Objective: one of 12 crystals of four elements with an elastic constant C11 of 98.1 GPa, to within 7.0 GPa. Method: SevenNet-l3i5 in SevenNet 0.13.0, one candidate per run. From earlier calculations, the candidates have the following volumes per atom:

```
candidate   structure  volume per atom (Å³)
NaLaTa2O6      P4/mmm                13.213
CoCuSi2As2        R3m                15.197
LaYFe2O6        P-3m1                13.781
ZrTiCo2O6          R3                11.267
Ca2NbAlO6       Fm-3m                11.689
CoPtSi2Ge2       R-3m                15.379
LaTa2CuO7       I-4m2                13.640
Li2TaPO6         P4/m                 9.709
Mg2ZnCdO4        P4mm                11.052
MgZn3Se2S2        R3m                22.650
BaSrTi2S6      P4/mmm                22.337
YTaCu8Ag2         R3m                14.334
```

The selection is guided by earlier results for crystals of four elements: in these, the elastic constant C11 mostly falls as the volume per atom rises. The search starts with NaLaTa2O6: 351.1 GPa. The next candidate, MgZn3Se2S2, has a larger volume per atom of 22.650 Å³, chosen because the last result was too high. Its result is 95.4 GPa. The crystal therefore matches the target of 98.1 GPa within tolerance, after two runs.